Which shear strain between [110] and [001] gives AlGa2Sb3 (I-4m2) the mean nearest-neighbour distance we want

This search looks for the shear strain between [110] and [001] that gives AlGa2Sb3 (I-4m2) a mean nearest-neighbour distance of 2.6864 Å, within 0.0004 Å. All runs use PBE in GPAW 26.7.0. Runs can only be done at the following settings: 0, +0.75, +1.5 and +2.25 %.

Our first run is at 0 %, with a result of 2.6893 Å. With the first run at one end of the range and its value too high, the remaining choices all lie on one side. Running +1.5 % gives 2.6832 Å.

Drawing a straight line through the last two results puts the target near +0.71 %. We run the closest setting, +0.75 %, and get 2.6862 Å. The target of 2.6864 Å is met within the tolerance, and the search ends here.